## Al13Os4 (C2/m): finding the strain along [100] under uniaxial stress that gives the wanted density

To find the strain along [100] under uniaxial stress at which the density of Al13Os4 (C2/m) comes to 7.014 g/cm³, give or take 0.006 g/cm³, I did a series of PBE runs in VASP 6.6.1. I have -1.5, -0.75, 0, +0.75 and +1.5 % to choose from when setting up runs, and nothing in between.

The first run, at 0 %, gives 6.983 g/cm³. The result so far is too low. Since stretching a crystal usually lowers its density, I moved to -0.75 %, which gives 7.011 g/cm³. That is close enough to 7.014 g/cm³, so I ended the search here.